**Matching a target formation energy within a set of crystals of space group P4/mmm**

Using MACE-MPA-0 in MACE, we went through 16 crystals of space group P4/mmm one candidate at a time, looking for one with a formation energy of −3.10 eV/atom, within 0.10 eV/atom.

Each candidate's mean nearest-neighbour distance is already available from earlier calculations, and we list these values here.

```
candidate	mean nearest-neighbour distance (Å)
NbAl5Rh4	2.612
Ti2SnPbS6	2.552
Ti3W	2.747
CuAgPt2	2.757
Al5Pt	2.771
Cd6PtRuC2	2.421
Al2PtRh	2.626
Mg5ZnSe6	2.727
Sr2ZrOsO6	2.198
MnAlNi6	2.517
Ba2YTi3O8	2.150
Fe2CoPd	2.522
Sr2RuSnO6	2.181
YSc2TiO6	2.162
Ba3Zr2SnO9	2.283
Fe2Co2NiPt	2.458
```

For crystals of space group P4/mmm, earlier results indicate that the formation energy is mostly higher where the mean nearest-neighbour distance is larger. We rely on this when choosing candidates.

Calculating CuAgPt2 first, we find a formation energy of 0.00 eV/atom.

The result exceeds the target, which points to a smaller mean nearest-neighbour distance. We therefore take Sr2RuSnO6 (2.181 Å) and obtain −2.09 eV/atom.

Since the value is too high, the next candidate should have a smaller mean nearest-neighbour distance. We chose Ba2YTi3O8, with 2.150 Å, and found −3.15 eV/atom.

This meets the target of −3.10 eV/atom within the tolerance, so the search ends with this crystal.